# Setting the band gap of InN (wurtzite) through the thickness of a film with (10-10) faces

Which thickness of a film with (10-10) faces brings the band gap of InN (wurtzite) to 1.297 eV? We accept anything within 0.030 eV. To find out, we run HSE06 in the unnamed code. Before these calculations, the crystal structures had been relaxed. The method for that was PBE. There are runs at 6.2, 9.3, 12.4 and 15.5 Å. Those are the only settings we can use.

First try: 15.5 Å. That gives 0.767 eV. At the extreme setting used first, the computed value is too low. The remaining settings lie on a single side, and 12.4 Å is taken next. It gives 0.833 eV. The trend is right. We just need more of it, so we run at 9.3 Å. That gives 0.968 eV. Still short of the target, though moving the right way. At 6.2 Å we get 1.316 eV. That is close enough to the target. The search took four runs.